Target mean nearest-neighbour distance across crystals of space group R-3m

Among 10 crystals of space group R-3m, one with a mean nearest-neighbour distance of 3.0468 Å, within 0.0600 Å, is sought. Each candidate gets a separate MACE-MPA-0 calculation in MACE. Known mean atomic masses of the candidates:

<table>
<tr><th>candidate</th><th>mean atomic mass (u)</th></tr>
<tr><td>HfTaC2</td><td>95.87</td></tr>
<tr><td>TiSnN2</td><td>48.65</td></tr>
<tr><td>CuScO2</td><td>35.12</td></tr>
<tr><td>SrCN2</td><td>31.91</td></tr>
<tr><td>CaLa2HfZn4</td><td>94.74</td></tr>
<tr><td>SiCO4</td><td>17.35</td></tr>
<tr><td>LiCdO2</td><td>37.84</td></tr>
<tr><td>CdPbS2</td><td>95.93</td></tr>
<tr><td>GeSnTe2</td><td>111.63</td></tr>
<tr><td>MnCdTe2</td><td>105.64</td></tr>
</table>

For crystals of space group R-3m, earlier results show mean atomic mass and mean nearest-neighbour distance mostly rising together. A higher mean atomic mass therefore points to a larger mean nearest-neighbour distance. The first candidate is LiCdO2, with a mean nearest-neighbour distance of 2.2444 Å. Too low, so the search moves to a higher mean atomic mass and takes CaLa2HfZn4 (94.74 u), which yields 3.0235 Å. The search ends here. This crystal meets the target of 3.0468 Å.